# Finding the biaxial strain in the (001) plane at which AlSb (zinc blende) reaches a target band gap

For AlSb (zinc blende), which biaxial strain in the (001) plane brings the band gap to 0.91 eV, within 0.03 eV? We calculate it with G0W0@LDA, using ABINIT. Structure relaxation was done first, with PBEsol, and the values here build on those structures. Only 0, +1.5, +3 and +4.5 % are possible settings for a run here.

At 0 % the result is 1.58 eV. The first run used an end of the available range and gave a value above the target. Only settings on one side remain, so +3 % is run next. It gives 1.14 eV. A straight line through the last two runs reaches the target at about +4.6 %. The nearest available setting is +4.5 %, and it gives 0.91 eV. That is within the tolerance, so the search stops here.

Laid out in one table, in the order they were done, the runs look like this:

```
strain (%)  band gap (eV)
0                    1.58
3                    1.14
4.5                  0.91
```